**What biaxial strain in the (001) plane brings the band gap of Bi2SeO2 (I4/mmm) to a target value**

To find the biaxial strain in the (001) plane at which the band gap of Bi2SeO2 (I4/mmm) comes to 0.24 eV (within 0.01 eV), I ran PBE calculations in GPAW. All calculations start from structures already relaxed with PBEsol. Runs were only possible at 0, +0.75, +1.5 and +2.25 %, so the answer is limited to those points.

A first run at 0 % yields 0.52 eV. With the first run at the end of the range already too high, the search could only move one way. Running +1.5 % gave 0.33 eV. Based on a straight line through the previous two runs, about +2.21 % should do it. Running at +2.25 %, the nearest option, gives 0.24 eV. That is within tolerance of the target, so the search stops here.